# Selecting from magnesium-doped crystals that contain nitrogen by maximum gap near the Fermi level

Using PBEsol in VASP, we calculate the maximum gap near the Fermi level of 10 magnesium-doped crystals that contain nitrogen one after the other until one reaches 1.82 eV within 0.10 eV.

Previous calculations provide the distance to the site's neighbours of all candidates, and the following table summarizes them.

| candidate | crystal structure | defect | mean distance to neighbours (Å) |
|---|---|---|---|
| Ga3AlN4 | P-43m | Mg-doped, cell of 32 atoms | 2.0402 |
| Al2GaIn2N5 | R3m | Mg-doped, cell of 30 atoms | 2.0402 |
| GaN | zinc blende | Mg-doped, cell of 32 atoms | 2.0406 |
| AlN | wurtzite | Mg-doped, cell of 36 atoms | 2.0393 |
| AlBN2 | P3m1 | Mg-doped, −2% biaxial strain in the (0001) plane, cell of 32 atoms | 1.9205 |
| Sc3GaInN5 | Cm | Mg-doped, cell of 30 atoms | 2.2450 |
| Y2ScInN4 | I-4m2 | Mg-doped, cell of 32 atoms | 2.3423 |
| Al2GaN3 | Cmc2_1 | Mg-doped, cell of 24 atoms | 2.0358 |
| Sc3InN4 | Cmmm | Mg-doped, cell of 32 atoms | 2.2700 |
| Al5InN6 | P3m1 | Mg-doped, cell of 48 atoms | 2.0187 |

The choice of the next candidate follows a trend seen in earlier results for magnesium-doped crystals that contain nitrogen: a larger distance to the site's neighbours mostly comes with a smaller maximum gap near the Fermi level. We begin with Mg-doped AlBN2, which gives 3.43 eV. This result is too high, so we turn to a crystal with a larger distance to the site's neighbours: Mg-doped GaN, whose distance to the site's neighbours is 2.0406 Å. It gives 1.81 eV. Here the result agrees with the target of 1.82 eV, which identifies this crystal as the one sought.